### Selecting one of the crystals of space group P-6m2 that contain oxygen by its minimum direct gap

The target is a minimum direct gap of 3.654 eV with a tolerance of 0.100 eV, among 10 crystals of space group P-6m2 that contain oxygen. Calculations use r2SCAN in VASP 6.6.1, one candidate at a time.

Each candidate's formation energy is already available from earlier calculations, as shown here.

```
candidate  formation energy (eV/atom)
TiSiO4                        -3.1273
CsCa4AsO3                     -2.1071
Sc2AlInO6                     -3.1282
HfGeO4                        -2.6466
HfSiO4                        -3.3039
KCdCClO3                      -1.6540
KCdGeO3F                      -1.6140
ZrSiO4                        -3.2419
GeSnO4                        -1.5032
LiAl2AgO4                     -2.5107
```

Earlier calculations on crystals of space group P-6m2 that contain oxygen show formation energies and minimum direct gaps mostly moving in opposite directions: a higher formation energy tends to come with a smaller minimum direct gap. The search relies on this. The first candidate is GeSnO4, with a minimum direct gap of 2.819 eV. To raise the value, the next choice has a lower formation energy: CsCa4AsO3, with -2.1071 eV/atom, giving 2.224 eV. Contrary to what its formation energy suggests, the value for CsCa4AsO3 moved away from the target. Factors other than the formation energy matter, and the search goes on. Since the value falls short of the target, we pick HfGeO4, with a lower formation energy of -2.6466 eV/atom. Its result is 5.067 eV. By a linear estimate, the target corresponds to a formation energy of about -2.3785 eV/atom. The next candidate is LiAl2AgO4, nearest at -2.5107 eV/atom, which gives 3.607 eV. This meets the target: LiAl2AgO4 gives 3.607 eV, found after four runs.